The aim was to find, among 14 crystals of space group Pm, one whose minimum optical phonon frequency is 62.6 cm⁻¹ to within 4.0 cm⁻¹, calculating candidates one after another with PET-OMat-S in UPET.

From earlier calculations, the candidates have the following values of bulk modulus.

```
candidate,bulk modulus (GPa)
HfNb2WSi4,183.2
ZrTi6PtSi8,137.5
AlIn5SbAs4P,48.9
Ni3PdRu4Si4,211.4
Hf3Ni4Si,154.4
Pt8Si3Ge,171.7
AlGa3BiAs3,51.3
NiCu5Sn2,116.0
Co3PdSi4,175.2
AlGa3SbAs3,55.2
Ti3NiPd4Si8,141.4
NiCu3Sb3As5,84.5
Mo2SiGe3,153.3
Zr3MoSi4,151.9
```

In earlier results for crystals of space group Pm, the minimum optical phonon frequency was mostly higher where the bulk modulus was higher. The search uses this as a guide. For AlGa3BiAs3, the first candidate, the minimum optical phonon frequency is 36.0 cm⁻¹. The value is below the target, and the next candidate therefore has a higher bulk modulus. For NiCu3Sb3As5, with 84.5 GPa, the result is 41.8 cm⁻¹. A straight line through the last two results puts the target at a bulk modulus of about 203.6 GPa. Of the remaining candidates, Ni3PdRu4Si4 (211.4 GPa) comes nearest, and it gives 99.8 cm⁻¹. A linear estimate from the last two results points to a bulk modulus of about 130.0 GPa. Among those left, ZrTi6PtSi8 (137.5 GPa) is closest, with a result of 49.5 cm⁻¹. The last two results, taken on a straight line, call for a bulk modulus near 156.7 GPa, and the best match remaining, Hf3Ni4Si with 154.4 GPa, gives 60.1 cm⁻¹. This lies within the tolerance around the target of 62.6 cm⁻¹, so this crystal is the one sought, found after five runs.